Goal: a mean nearest-neighbour distance of 2.50 Å (tolerance 0.02 Å) among 13 crystals that contain iron. Method: PBEsol in GPAW, one candidate per run.

For every candidate, the mean atomic mass was known beforehand. It is listed below.

```
candidate            mean atomic mass (u)
MnFe (P4/nmm)                       55.39
Fe2SnPbO6 (R3)                      53.36
BaFePbBiO6 (F-43m)                  70.53
BaFe2AsP (I4mm)                     70.98
NaY2FeO6 (R-3)                      35.26
MnFeSi (P6_3/mmc)                   46.29
VFeP (half-Heusler)                 45.92
FeSe2 (Pnnm)                        71.26
CeFePO (P4/nmm)                     60.73
Fe9Ni2Pt (P4/mmm)                   67.92
TiFe2PbO6 (R3)                      46.28
Fe2GeSn (P-6m2)                     75.76
FeGe2 (I4/mcm)                      67.03
```

Earlier results for crystals that contain iron show that those with a higher mean atomic mass mostly have a larger mean nearest-neighbour distance. I use this to guide the choice. I started with MnFe and obtained 2.39 Å. To bring the value up, I picked CeFePO, with a higher mean atomic mass (60.73 u), and got 2.25 Å. For CeFePO the value moved the wrong way, so the mean atomic mass is only a rough guide. The search continued. Since the value falls short of the target, I took Fe2GeSn, whose mean atomic mass is higher at 75.76 u. The result was 2.51 Å. This crystal is the one I was looking for.